Adjusting biaxial strain in the (0001) plane to reach a set minimum direct gap for ZnSiN2 (P3m1)

Aim: find the biaxial strain in the (0001) plane at which ZnSiN2 (P3m1) has a minimum direct gap of 1.817 eV, within 0.010 eV. Calculations with GLLB-SC in GPAW. All structures had been relaxed with PBE prior to the calculations. Only the following settings are open for runs: -1.2, 0, +1.2 and +2.4 %.

Run 1, at +2.4 %, gives 1.571 eV.

The starting setting was the end of the available range, and its value was too low. The search can move in one direction only. Next: 0 %, giving 1.762 eV.

From a linear estimate through the last two points, the target lies at about -0.7 %. The nearest setting available is -1.2 %, which gives 1.819 eV.

That meets the target 1.817 eV within tolerance. Search stopped after three runs.